Calculations with PET-MAD-S 1.6+D3(BJ) in UPET 0.3.1 were run for RuSi (P2_13) to find the share of Ru replaced by Re giving a lattice parameter a of 4.6858 Å, within 0.0010 Å. Runs could be carried out only at 0, 6.25, 12.5 and 25 %.

Starting at 6.25 %, the calculation returned 4.6909 Å. This came out too high, but one run alone did not show the direction, so a second run followed at 12.5 %, giving 4.6971 Å.

A linear estimate from the last two runs put the target at about 1.1 %, so we ran at 0 %, the closest setting available. It gave 4.6855 Å. At 0 %, the value of 4.6855 Å met the target of 4.6858 Å. In total, three runs were needed.